I search for the biaxial strain in the (0001) plane at which the effective electron mass of BaTiO3 (R3m) comes to 0.71 mₑ, accepting a deviation of 0.05 mₑ. Each run is a WC calculation in ABINIT. Runs are only possible at -3, -1.5, 0 and +3 %.

My first calculation is at 0 %, and the result is 0.99 mₑ. Too high. I need a second run to see which way to move, and at -1.5 % I obtain 0.80 mₑ. Since the last step helped but did not reach the target, I go further, to -3 %. The result is 0.68 mₑ. The result lies within the tolerance, and I end the search.